Tuning the Fermi velocity of NiCu3 (Cmmm) by pressure

We look for the pressure at which the Fermi velocity of NiCu3 (Cmmm) reaches 5.477 ×10⁵ m/s, within 0.008 ×10⁵ m/s, using vdW-DF-cx in Quantum ESPRESSO 7.5. The structures had been relaxed beforehand with r2SCAN. Runs can only be done at 0, 1.5, 3, 4.5 and 6 GPa.

First, at 4.5 GPa: 5.603 ×10⁵ m/s.
That is too high, and one run does not show which way to go, so a second run follows at 1.5 GPa. It gives 5.525 ×10⁵ m/s.
Next, a linear estimate: about −0.3 GPa. The nearest available setting is 0 GPa, and it gives 5.483 ×10⁵ m/s.
This lies within the tolerance of the target, so the search ends after three runs.